Calculations with CP2K 2026.2 at the PBE+D3 level were carried out candidate by candidate to find which of 9 crystals that contain lanthanum has a mean nearest-neighbour distance of 2.9083 Å within 0.0500 Å. The mean atomic mass of each candidate, which was already known, is listed in the following table.

| candidate | mean atomic mass (u) |
|---|---|
| LaN (rock salt) | 76.5 |
| LaLuSn6 (P4/mmm) | 128.3 |
| LaAgO2 (R-3m) | 69.7 |
| LaS (rock salt) | 85.5 |
| La5PN4 (C2/m) | 78.2 |
| LaHg (CsCl type) | 169.8 |
| NaLaBiI (P4/mmm) | 124.4 |
| LaAlO3 (Imma) | 42.8 |
| LaGaO3 (Imma) | 51.3 |

The choice among the candidates is guided by earlier results for crystals that contain lanthanum, in which a higher mean atomic mass mostly came with a larger mean nearest-neighbour distance.

A first calculation for LaHg gives 3.3534 Å. With the result above the target, we turned to LaLuSn6, whose mean atomic mass of 128.3 u is lower, and found 3.3069 Å. The value lies above the target, and the next candidate, LaS, has a lower mean atomic mass of 85.5 u. It yields 2.9238 Å. This crystal is therefore the one that was looked for, and the search ends after three runs.